Among 11 crystals that contain praseodymium, the aim is one with a formation energy of −2.6834 eV/atom, give or take 0.0800 eV/atom. The formation energy is calculated with PBEsol in VASP 6.6.1 for one candidate after another.

Each candidate's volume per atom has been calculated before, and the values are listed below.

```
candidate	structure	volume per atom (Å³)
Pr2CuS4	I4/mmm	20.139
LiPrSO	P4/nmm	16.035
PrPt3	Cu3Au type	17.259
Pr3BePSe4	P-43m	26.430
PrCrO3	cubic perovskite	10.945
Pr2MgSnO6	P4/mmm	12.371
PrZnPO	R-3m	16.878
Li2PrAl2	P4/nmm	20.469
Pr2SO2	P-3m1	17.451
Pr2NiO4	I4/mmm	12.457
Pr2ZnO4	I4/mmm	13.265
```

A useful pattern holds for crystals that contain praseodymium in earlier results: a larger volume per atom mostly comes with a higher formation energy.

To begin, PrPt3 is calculated. Its formation energy is −0.8711 eV/atom. Above the target, then. Next in line is PrCrO3, chosen for its smaller volume per atom of 10.945 Å³, and it gives −2.7380 eV/atom. This crystal fits, and the search ends here.